Calculations with MACE-MPA-0 in MACE 0.3.16 were used to find the biaxial strain in the (110) plane at which the density of Hf3TiCN3 (P4mm) is 11.44 g/cm³, within 0.03 g/cm³. The setting can only take the values -2, -1, 0, +1 and +2 %.

First run, at −2 %: 11.96 g/cm³. The value so far is too high. Since stretching a crystal usually lowers its density, the next setting to try is 0 %, which gives 11.62 g/cm³. The last two runs, joined by a straight line, reach the target at roughly +1.1 %. At +1 %, the nearest possible setting, the result is 11.46 g/cm³. That is within the tolerance of the target, so the search stops here after three runs.

Below is the complete record of runs, in chronological order.

| strain (%) | density (g/cm³) |
|---|---|
| −2 | 11.96 |
| 0 | 11.62 |
| 1 | 11.46 |